Which of the crystals of space group Pna2_1 has the wanted minimum direct gap

Which of 9 crystals of space group Pna2_1 has a minimum direct gap of 2.08 eV, to within 0.10 eV? The minimum direct gap is calculated with PBEsol in the unnamed code, one candidate at a time.

The formation energy of every candidate is already known from earlier calculations. The values are these.

```
candidate  formation energy (eV/atom)
NaInS2                          -0.87
SiO2                            -2.85
Sc2O3                           -3.55
InAgS2                          -0.44
MgGeN2                          -0.67
LiInS2                          -0.96
InAlN2                          -0.72
ScAlN2                          -1.59
CdGeN2                          -0.07
```

In earlier results for crystals of space group Pna2_1, the minimum direct gap was mostly smaller where the formation energy was higher. This rule, limited to crystals of space group Pna2_1, informs the selection.

For InAlN2, the first candidate, the minimum direct gap is 1.59 eV. Below the target, so the search moves to a lower formation energy. LiInS2, with -0.96 eV/atom, gives 2.22 eV. A straight line through the last two results puts the target at a formation energy of about -0.91 eV/atom. Of those left, NaInS2 comes nearest (-0.87 eV/atom) and gives 2.07 eV. The crystal matches the target of 2.08 eV, so no further crystals need checking.